**Finding a match for a specified band gap among crystals of space group R3m**

The goal was to identify which of 13 crystals of space group R3m has a band gap of 0.65 eV to within 0.10 eV. For this purpose, the band gap was calculated with rSCAN in GPAW 26.7.0, one candidate after another. The structures entering the calculations were taken from an earlier relaxation with PBEsol. The table below gives the known mean atomic mass for every candidate.

```
candidate	mean atomic mass (u)
ScGaN2	35.67
In2CS	68.43
ScAlN2	24.99
Si3Ge	39.22
InBAs2	68.87
GaAlN2	31.18
Sb3AsS3	76.63
InAlN2	42.45
CsGeCl3	62.38
CsGeBr3	89.05
Cu2SeBr	71.49
Al2AsP	39.96
CsGeI3	117.25
```

For crystals of space group R3m, a higher mean atomic mass has mostly been found alongside a smaller band gap in earlier results, which informed the order in which candidates were examined.

The search started with GaAlN2, whose band gap comes out as 3.36 eV. This is above the target, so we turned to a crystal with a higher mean atomic mass, namely CsGeBr3 (89.05 u), which gives 0.65 eV. This crystal is therefore the one sought, and the search ended after two runs.